Calculations at the PBE level in VASP 6.6.1 were used to locate the share of Bi replaced by P at which CaZn2BiAs (P3m1) attains a volume per atom of 24.02 Å³, to within 0.30 Å³. Runs can be carried out only at 0, 33.3, 66.7 and 100 %, with no intermediate settings.

The search starts at 33.3 % with a result of 23.26 Å³.

As the value falls short of the target and one run alone gives no indication of direction, we tried 0 % next and obtained 24.74 Å³. Between the neighbouring settings 0 % and 33.3 %, the result passes through the target of 24.02 Å³, yet neither of them lies within the tolerance. The setting 0 % comes closest, giving 24.74 Å³, and a straight line between the two results reaches the target at about 16 %.